BaTiO3 (P4mm): setting the density by pressure

Target: a density of 6.275 g/cm³ ± 0.020 g/cm³ for BaTiO3 (P4mm), by adjusting the pressure. Calculations: PBEsol, Quantum ESPRESSO. The calculations can be run at 0, 2, 4 and 8 GPa and at no other settings.

Starting at 0 GPa, the result is 6.109 g/cm³. Pressure raises the density. With the value so far too low, the search continues at 2 GPa, which yields 6.200 g/cm³. A straight line through the two latest runs hits the target near 3.6 GPa, so the next run is at 4 GPa. It gives 6.282 g/cm³. This matches the target of 6.275 g/cm³ within tolerance. The search stops after three runs.